This search looks among 11 crystals that contain oxygen for a reflectance at 589 nm of 8.8 %, within 0.7 %, calculating one candidate at a time with mBJ in VASP. All calculations start from structures relaxed with HSE06. The table below lists the band gap of each candidate, taken from earlier calculations.

```
candidate         structure  band gap (eV)
Mg5ZnO6               P-6m2            4.6
LaAlO3     cubic perovskite            4.2
GeSiO3     cubic perovskite            3.3
SrSnO3               I4/mcm            3.5
Mg5HgO6               P-6m2            0.9
LaYO3      cubic perovskite            1.8
GeCO4                   I-4            7.5
Sc2Ge2O7               C2/m            5.8
TiSnO3                 P4mm            1.6
TiGeO3     cubic perovskite            2.6
Mg5CdO6               P-6m2            3.4
```

The choice is guided by earlier results for crystals that contain oxygen: those with a larger band gap mostly have a lower reflectance at 589 nm.

The first candidate is GeCO4, with a reflectance at 589 nm of 4.9 %.

Sc2Ge2O7 follows, as its band gap of 5.8 eV is smaller and the last result was too low. The result is 7.6 %.

Using a straight line through the last two results, the target band gap is about 5.0 eV. Among the remaining candidates Mg5ZnO6 is closest, at 4.6 eV, and yields 4.9 %.

Mg5ZnO6 moved the result away from the target. Band gap is evidently not the only factor, and the search continues. Since the result is too low, SrSnO3 is chosen for its smaller band gap (3.5 eV). It gives 8.8 %.

This matches the target of 8.8 % within the tolerance, and after four runs the crystal sought has been found.